**Identifying crystals with the rock-salt structure that contain antimony with a target volume per atom**

Which of 10 crystals with the rock-salt structure that contain antimony has a volume per atom of 28.331 Å³, within 0.300 Å³? To answer this, the volume per atom is calculated candidate by candidate at the PET-OMAD-S level using UPET 0.3.1. The candidates and their known values of the mean atomic mass are given in the following table.

\begin{tabular}{lr}
\hline
candidate & mean atomic mass (u) \\
\hline
InSb & 118.29 \\
SbTe & 124.68 \\
TiSb & 84.81 \\
BiSb & 165.37 \\
ZrSb & 106.49 \\
LaSb & 130.34 \\
SnSb & 120.23 \\
CdSb & 117.09 \\
GeSb & 97.19 \\
ScSb & 83.36 \\
\hline
\end{tabular}

In the case of crystals with the rock-salt structure that contain antimony, earlier work shows that a higher mean atomic mass is largely associated with a larger volume per atom, and the search is steered accordingly.

For the first candidate, LaSb, the calculated volume per atom is 34.141 Å³. The result is above the target, so GeSb, with a lower mean atomic mass of 97.19 u, is calculated next and gives 23.512 Å³. A straight line through the last two results places the target at a mean atomic mass of about 112.22 u. Of the remaining candidates, CdSb (117.09 u) comes closest and gives 25.945 Å³. As this falls short of the target, a crystal with a higher mean atomic mass is chosen next: SbTe, with 124.68 u, which gives 30.100 Å³. From a linear estimate through the last two points, the target should lie at a mean atomic mass of approximately 121.45 u. We therefore calculate SnSb (120.23 u), the nearest remaining candidate, obtaining 28.124 Å³. The result agrees with 28.331 Å³ within the tolerance, so this crystal is the one sought.